Here I look among 9 crystals that contain iron for one with an elastic constant C44 of 108 GPa within 2 GPa, calculating each candidate in turn with EAM in LAMMPS. Here is the mean nearest-neighbour distance of each candidate as known from earlier calculations.

\begin{tabular}{lr}
\hline
candidate & mean nearest-neighbour distance (Å) \\
\hline
Fe3Pd4Pt (P4/mmm) & 2.66 \\
Fe2Co3Cu2Pt7 (P4mm) & 2.61 \\
FeNi3Pt (I4mm) & 2.47 \\
FeCoNi5Pt (P4/mmm) & 2.49 \\
FeNi2Pt2 (R-3m) & 2.54 \\
FeAu3 (Cu3Au type) & 2.80 \\
Fe2Co2Ni3 (I4mm) & 2.50 \\
Fe5Co2Ni3 (P4/mmm) & 2.51 \\
Fe2Co7Pt (P3m1) & 2.50 \\
\hline
\end{tabular}

In earlier results for crystals that contain iron, the elastic constant C44 is mostly lower when the mean nearest-neighbour distance is larger. This tells me which candidate to try.

1. For Fe2Co7Pt, my first candidate, I obtain 57 GPa.
2. Too low. I move to a smaller mean nearest-neighbour distance and choose FeNi3Pt (2.47 Å), which gives 109 GPa.

The result is within the tolerance, so this is the crystal I wanted.